## On the biaxial strain in the (0001) plane at which Al10NiMo (P312) attains a set volume per atom

Target: a volume per atom of 14.64 Å³ for Al10NiMo (P312), within 0.02 Å³, reached by adjusting the biaxial strain in the (0001) plane. Each run is a PET-MAD-S 1.6 calculation in UPET. Runs can be performed at the following settings only: -1.5, -1, -0.5 and 0 %.

The first run is made at 0 %. Result: 14.76 Å³.

So far the result is too high. It is known that stretching a crystal usually gives it more volume. The next setting was therefore −1 %, which gave 14.54 Å³.

The last two runs, joined by a straight line, point to about −0.55 %. At −0.5 %, the nearest available, 14.65 Å³ is obtained.

This is within the tolerance of the target, and the search ends.

The table below lists the runs described above, in the sequence in which they were performed.

```
strain (%)  volume per atom (Å³)
0                          14.76
−1                         14.54
−0.5                       14.65
```